Calculations with PBE, run in GPAW, are used here to find which of 13 films with (001) faces has an ionisation energy of 6.06 eV, within a tolerance of 0.09 eV, testing one candidate at a time. The crystal structures used here had been relaxed beforehand with a different method, PBEsol. Previous calculations have established the band gap of every candidate. These values are collected in the following table.

| candidate | crystal structure | film | band gap (eV) |
|---|---|---|---|
| BaLaYHfO6(001) | – | 9 Å, Y at the surface | 3.244 |
| Zn3W3Se4O8(001) | – | 7 Å, Se at the surface | 0.339 |
| Sc2InN3(001) | – | 10 Å, Sc at the surface | 0.682 |
| MgZnO2(001) | I4_1/amd | 10.6 Å | 1.444 |
| PbSe(001) | rock salt | 18.3 Å | 0.786 |
| HfO2(001) | rutile | 9.6 Å | 3.941 |
| Sb2O3(001) | Pccn | 5.4 Å | 0.552 |
| Hf2SeO3(001) | – | 10 Å, Se at the surface | 2.041 |
| RbSO2F(001) | P2_1/m | 13.6 Å | 4.085 |
| SnF2(001) | P4_12_12 | 6.1 Å | 2.867 |
| BaO(001) | rock salt | 8.4 Å | 1.958 |
| MgO(001) | – | 8 Å, Mg at the surface | 3.741 |
| GaN(001) | rock salt | 8.4 Å | 0.413 |

Earlier results for films with (001) faces show that those with a larger band gap mostly have a higher ionisation energy as well. This trend guides the choice among the candidates. The calculation for MgO(001), the first candidate, gives 5.35 eV. Too low, so we move to a larger band gap. The choice is RbSO2F(001), whose band gap is 4.085 eV, and its result is 6.04 eV. This is close enough to the target of 6.06 eV, so this crystal is the one the search was looking for, found after two runs.